Calculations with PBEsol in VASP were used to find at which pressure the Fermi velocity of Pd (fcc) came to 3.01 ×10⁵ m/s, within 0.01 ×10⁵ m/s. Only 0, 2.5, 5 and 7.5 GPa were available as settings for the runs.

The first calculation was done at 0 GPa and gave 2.96 ×10⁵ m/s.

Starting from an extreme setting gave a value that was too low. With every remaining setting on one side, 5 GPa was tried next, and the result was 3.05 ×10⁵ m/s.

A linear estimate from the last two runs put the target at about 2.8 GPa, so the next run was at 2.5 GPa, the closest setting available. It gave 3.01 ×10⁵ m/s.

The result matched the target of 3.01 ×10⁵ m/s within the tolerance, and no further runs were made.